Identification of a crystal with a given electron affinity among films with (001) faces

Among 10 films with (001) faces, one with an electron affinity of 1.653 eV, within 0.100 eV, was sought. The electron affinity was calculated for one candidate at a time with VASP 6.6.1 at the PBE level.

From earlier calculations, the following values of band gap are available for the candidates.

```
candidate      crystal structure                     film  band gap (eV)
Zr5Se2O8(001)                  –  14 Å, Se at the surface          1.719
ScAlO3(001)                 C2/m                   17.3 Å          3.389
NbNO(001)                 P2_1/c                    5.1 Å          1.615
AlN(001)               rock salt                    6.1 Å          3.169
ScTaO4(001)                 P2/c                    7.7 Å          2.978
SrSnO3(001)                 Pnma                    5.8 Å          1.904
Na2SO4(001)                 Fddd                    9.4 Å          4.648
Y2ZrCdO6(001)             P2_1/c                    8.6 Å          2.181
Ag2SO4(001)                 Fddd                   12.3 Å          1.380
MgO(001)               rock salt                   17.0 Å          3.633
```

Since, for films with (001) faces, a larger band gap has mostly been accompanied by a smaller electron affinity in earlier results, candidates are chosen with this in view. The first candidate was SrSnO3(001), for which an electron affinity of 3.325 eV was obtained. The value exceeds the target. Accordingly, AlN(001), whose band gap is larger at 3.169 eV, was calculated next and yielded 1.724 eV. This crystal meets the tolerance and is recorded as the result of the search, which required two runs.